For WTe2 (P6_3/mmc), the number of layers is sought at which the minimum direct gap equals 1.67 eV, with a tolerance of 0.01 eV. The values are obtained from calculations with HSE06@PBE in GPAW. Structural relaxation preceded these calculations and was performed with rev-vdW-DF2. The set of permitted settings comprises 1, 2, 3 and 4 layers and nothing beyond these.

An initial calculation at 2 layers yields 1.61 eV. As the value is too low and the direction of change is not yet known, a second run at 1 layer is performed, with a result of 1.68 eV. The target is thereby reached within the tolerance, and the search closes after two runs.